The question was at which biaxial strain in the (001) plane the volume per atom of Al2Ni3Pt3 (Pmmm) reaches 13.470 Å³, within 0.010 Å³. It was answered by calculations with PET-OMat-S in UPET. Calculations are restricted to the settings 0, +0.8, +1.6 and +2.4 %, and no others can be run.

At 0 %, the first run gave 13.210 Å³. Because the result so far was too low and stretching a crystal usually gives it more volume, +0.8 % was chosen next. It gave 13.300 Å³. A straight line through the last two results gives about +2.31 % for the target. The nearest available setting is +2.4 %, which gave 13.463 Å³. This lies within the tolerance, and the search was stopped after three runs.